## The biaxial strain in the (001) plane at which CeCu2Ge2 (I4/mmm) reaches a target mean nearest-neighbour distance

We look for the biaxial strain in the (001) plane at which the mean nearest-neighbour distance of CeCu2Ge2 (I4/mmm) reaches 2.6125 Å within 0.0010 Å, and answer this with PET-OMat-S calculations in UPET. The available settings are 0, +0.75, +1.5 and +2.25 %, and no others.

A first calculation at 0 % gives 2.5993 Å. The current result is too low. It is known that stretching a crystal usually moves its atoms apart. The search accordingly steps to +0.75 %, where the value becomes 2.6063 Å. A straight line through the two latest results crosses the target near +1.41 %. We therefore calculate at +1.5 %, the nearest setting, and get 2.6128 Å. This is close enough to the target of 2.6125 Å, which ends the search after three runs.